The search looks among 12 crystals of three elements for one with a mean nearest-neighbour distance of 2.922 Å, to within 0.040 Å. Candidates are calculated one after the other with MACE-MPA-0 in MACE.

The table below gives the mean atomic mass of every candidate, which is known in advance.

| candidate | mean atomic mass (u) |
|---|---|
| ZnCdTe2 (Cm) | 108.2 |
| Ti3Mn3Sn2 (P-6m2) | 68.2 |
| Cr6CdGe (Pm-3) | 62.1 |
| Hf2GaPt (Pmmm) | 155.4 |
| Sr3SnSe (P3m1) | 92.1 |
| Pt2SiGe (P2_1/m) | 122.7 |
| Cs2BrCl (P4/mmm) | 95.3 |
| TaNb3N4 (Imm2) | 64.5 |
| GeSn3Se4 (I4/mmm) | 93.1 |
| Ti4CN3 (C2/m) | 30.7 |
| Cd4Se3S (Cm) | 89.8 |
| VCr2Sn (Ama2) | 68.4 |

Earlier results for crystals of three elements show that those with a higher mean atomic mass mostly have a larger mean nearest-neighbour distance. This guides the choice of the next candidate. First, TaNb3N4 is calculated. Its mean nearest-neighbour distance is 2.204 Å. Too low, so ZnCdTe2 is tried next, with a higher mean atomic mass of 108.2 u. Its result is 2.740 Å. By a linear estimate from the last two results, the target lies near a mean atomic mass of 123.0 u. The closest remaining candidate is Pt2SiGe (122.7 u), which gives 2.456 Å. With Pt2SiGe, the value moved the wrong way despite the rule of thumb, showing that the mean atomic mass alone does not decide the outcome. The search continues from here. Since the value is too low, the search turns to a higher mean atomic mass, choosing Hf2GaPt (155.4 u). It gives 2.912 Å. That matches the target of 2.922 Å, and the search stops with this crystal.